The aim is to find the pressure at which the density of CdS (zinc blende) equals 4.91 g/cm³ to within 0.01 g/cm³. Calculations were performed with PBEsol in VASP. The computed settings are restricted to 0, 1, 2 and 4 GPa.

A first run was made at 0 GPa. It gives 4.84 g/cm³. The result is too low. The side of the next step is fixed by the fact that pressure raises the density, and the run at 2 GPa gave 4.98 g/cm³.

The last two results, connected by a straight line, meet the target at about 1.0 GPa. At 1 GPa, the closest available setting, the result is 4.91 g/cm³. The result agrees with the target of 4.91 g/cm³ within the tolerance, so no further runs were made.